**Which shear strain between [001] and [110] gives the wanted band gap for ZnTe (zinc blende)**

This search looks for the shear strain between [001] and [110] that gives ZnTe (zinc blende) a band gap of 1.088 eV. The tolerance is 0.008 eV. Each run uses PBEsol in Quantum ESPRESSO 7.5. The search is limited to 0, +1.5, +3 and +4.5 %. Runs cannot be made at any other setting.

The opening run uses +1.5 %. It yields 1.208 eV. That is too high. The direction is not yet known. A second run goes at +3 %. It gives 1.152 eV. A straight line through the last two runs reaches the target at about +4.7 %. The nearest available setting is +4.5 %. It gives 1.093 eV. This is within the tolerance. The search ends.